# Finding the biaxial strain in the (001) plane at which LiGeBO4 (I-4) reaches a target mean nearest-neighbour distance

The task is to find the biaxial strain in the (001) plane at which LiGeBO4 (I-4) has a mean nearest-neighbour distance of 1.5941 Å, to within 0.0004 Å. Calculations with PBEsol, performed in VASP, provide the answer. Only the settings -0.8, 0, +0.8 and +1.6 % can be used in the calculations.

We begin at -0.8 % and obtain 1.5880 Å. Because the current value is too low and stretching a crystal usually moves its atoms apart, the setting is moved accordingly. The run at +0.8 % gives 1.5938 Å. This result lies within the tolerance of the target, and the search ends here.